We screen 15 crystals that contain gallium for a formation energy of -1.07 eV/atom, with a tolerance of 0.05 eV/atom. Each calculation uses PET-MAD-S 1.6 in UPET 0.3.1 and treats a single candidate.

Previous calculations provide the volume per atom for all candidates. The table below collects them.

| candidate | structure | volume per atom (Å³) |
|---|---|---|
| YAlGaN3 | Imm2 | 10.9 |
| LaGa2Pd2 | P4/nmm | 19.6 |
| Ga7Sb2As4P | R3m | 24.1 |
| Ga5In3P8 | P3m1 | 22.3 |
| Ga4N3F3 | C2 | 10.7 |
| Y2Sc5GaN8 | P4/mmm | 12.0 |
| Ga2AsN3 | R3 | 12.5 |
| Al4GaSbP4 | Cm | 22.0 |
| AlGa3P4 | P-4m2 | 20.3 |
| SrZn2Ga2 | Imm2 | 20.1 |
| Al4Ga3InN8 | Pm | 11.4 |
| ZnGa2S4 | P1 | 20.9 |
| Al3GaSb3As | Pm | 27.7 |
| Al2GaPN2 | Cm | 13.4 |
| NaMgGa8 | C2/m | 19.3 |

Earlier results for crystals that contain gallium show that a larger volume per atom mostly goes with a higher formation energy. This trend guides the choice of candidates. The search begins with NaMgGa8. Its formation energy is -0.11 eV/atom. Since the value is above the target, we try Ga4N3F3, with a smaller volume per atom of 10.7 Å³. This gives -1.29 eV/atom. The last two results define a straight line. It meets the target at a volume per atom of roughly 12.3 Å³. We take Ga2AsN3 (12.5 Å³), the nearest candidate left, and obtain 0.03 eV/atom. Fitting a straight line to the last two results gives a volume per atom of about 11.0 Å³. Of the candidates left, YAlGaN3 lies closest with 10.9 Å³. The calculation returns -1.04 eV/atom. The search is complete after four runs, as this crystal meets the target within the tolerance.